A series of MEAM calculations with LAMMPS 22 Jul 2025 was used to identify the pressure at which the density of Mo (bcc) comes to 10.74 g/cm³, within 0.03 g/cm³. Calculations are available only at the following settings: 0, 5, 10 and 15 GPa.

The first run, at 0 GPa, gives 10.23 g/cm³. Because pressure raises the density, a value that is too low indicates on which side the target lies. The next run was therefore made at 10 GPa and yielded 10.59 g/cm³. The straight line through the last two points meets the target at roughly 14.2 GPa. We therefore ran 15 GPa, the nearest available setting, and obtained 10.75 g/cm³. The result is within the tolerance, so no further runs were required.